**Which of the crystals that contain silver has the desired elastic constant C11?**

One at a time, 11 crystals that contain silver are examined with PBEsol in VASP to find a crystal whose elastic constant C11 comes to 106.90 GPa, within 4.00 GPa.

The table below lists the candidates together with their volume per atom, as obtained in earlier calculations.

| candidate | structure | volume per atom (Å³) |
|---|---|---|
| MgAg2C2O6 | R-3 | 10.90 |
| KAgF4 | I4/mcm | 16.58 |
| InCuAg2 | P3m1 | 16.90 |
| LaAg3 | Fm-3m | 21.76 |
| BeAgSb | P6_3mc | 19.16 |
| CuAgSn | I4/mmm | 17.84 |
| AgS | zinc blende | 21.74 |
| MgAg | CsCl type | 17.69 |
| InAgS2 | I-42d | 23.85 |
| MgScAg2 | Heusler | 18.42 |
| Cu2AgRh | P4/mmm | 13.18 |

The choice of candidates is guided by a trend seen in earlier results for crystals that contain silver, in which a larger volume per atom is mostly accompanied by a lower elastic constant C11.

Calculated first, CuAgSn has an elastic constant C11 of 121.85 GPa. Too high, then. Moving to a larger volume per atom leads to MgScAg2 (18.42 Å³), for which the calculation returns 105.31 GPa. This crystal is therefore the one sought, and the search ends here.